Among 15 crystals of space group Amm2, which one has a density close to 4.202 g/cm³? We accept anything within 0.200 g/cm³. Each run is a PET-MAD-S 1.6 calculation in UPET. Each candidate comes with a known mean atomic mass. The table shows these values.

<table>
<tr><th>candidate</th><th>mean atomic mass (u)</th></tr>
<tr><td>IrMoO5</td><td>52.60</td></tr>
<tr><td>AgGaS2</td><td>60.43</td></tr>
<tr><td>Nb2SiN</td><td>56.98</td></tr>
<tr><td>La3GaIn2Pt3</td><td>144.59</td></tr>
<tr><td>ScZr5VTe2</td><td>89.69</td></tr>
<tr><td>MgSiAs2O8</td><td>27.52</td></tr>
<tr><td>CdCu2SnSe2S2</td><td>72.53</td></tr>
<tr><td>Na2AlGaF8</td><td>24.56</td></tr>
<tr><td>TaNbVCN2</td><td>60.80</td></tr>
<tr><td>Zr2SnPbH6</td><td>51.44</td></tr>
<tr><td>CoNiB2</td><td>34.81</td></tr>
<tr><td>Sc3Al2InN6</td><td>32.31</td></tr>
<tr><td>Hf3Nb5N8</td><td>69.50</td></tr>
<tr><td>VInPb2O6</td><td>67.62</td></tr>
<tr><td>Al3BSb4</td><td>72.35</td></tr>
</table>

Here is a rule of thumb for crystals of space group Amm2. When the mean atomic mass is higher, the density is mostly higher, too. Earlier results support this, and we use it to choose. First up is La3GaIn2Pt3, which gives 10.336 g/cm³. The value is above the target. Next comes a crystal with a lower mean atomic mass: TaNbVCN2, at 60.80 u. Its result is 9.272 g/cm³. Too high. We move to Na2AlGaF8, whose mean atomic mass is lower at 24.56 u. That gives 3.299 g/cm³. A linear estimate from the last two points says the mean atomic mass should be about 30.04 u. The closest remaining candidate is Sc3Al2InN6, with 32.31 u. Its result is 4.322 g/cm³. This is close enough to 4.202 g/cm³. So this crystal is the one we wanted.